## Searching crystals that contain cadmium for a wanted formation energy

I want to find which of 9 crystals that contain cadmium has a formation energy of -0.9094 eV/atom, within 0.0500 eV/atom. I calculate the formation energy one candidate at a time with PBE in VASP 6.6.1.

I already have the mean atomic mass for all candidates, as follows.

| candidate | mean atomic mass (u) |
|---|---|
| Cd6SnTe6Se (Cm) | 117.0 |
| Cd9Co2Ag2 (Fmm2) | 103.5 |
| MgCd2S3 (I-4m2) | 57.6 |
| MgZn3Cd2O6 (Cm) | 45.1 |
| Mg3Cd3SeS5 (P3m1) | 54.1 |
| Mg5Cd3Se3S5 (Cm) | 53.5 |
| CdSn4Te4S (R3m) | 113.0 |
| MgZnCd4PdPt (Fmm2) | 105.1 |
| Cd4CI4 (I4/mmm) | 107.7 |

The choice is guided by earlier results for crystals that contain cadmium, where a higher mean atomic mass has mostly come with a higher formation energy. My first calculation is for MgZn3Cd2O6. The result is -1.4768 eV/atom. That is too low, so I take a crystal with a higher mean atomic mass: MgCd2S3, with 57.6 u. It gives -0.8938 eV/atom. This is the crystal I was looking for.